# Search over biaxial strain in the (0001) plane for a chosen band gap of ScGe2SbTe5 (P3m1)

The aim was to find the biaxial strain in the (0001) plane at which the band gap of ScGe2SbTe5 (P3m1) reached 0.393 eV, within 0.004 eV. This was determined by calculations with rev-vdW-DF2 in VASP. Calculations could be carried out only at -3, -2, -1 and 0 %.

Starting at 0 %, the calculation returned 0.405 eV. At the outermost setting, the first run had returned a value above the target. The search continued on the one remaining side with −1 %, which gave 0.394 eV. This met the tolerance, and the search stopped after two runs.